We search for the pressure that brings the volume per atom of Ti3WSi4 (Pm) to 14.65 Å³, with a tolerance of 0.03 Å³. Each run uses PBE in VASP 6.6.1. Only the settings 0, 2.5, 5 and 7.5 GPa are available for runs.

At 7.5 GPa, the first calculation yields 14.05 Å³. The value so far is too low. Since pressure lowers the volume per atom, the next run uses 2.5 GPa. It gives 14.43 Å³.

A straight line through the last two runs reaches the target at about -0.4 GPa. The nearest available setting is 0 GPa, which gives 14.65 Å³. This meets the target of 14.65 Å³ within the tolerance, and the search stops.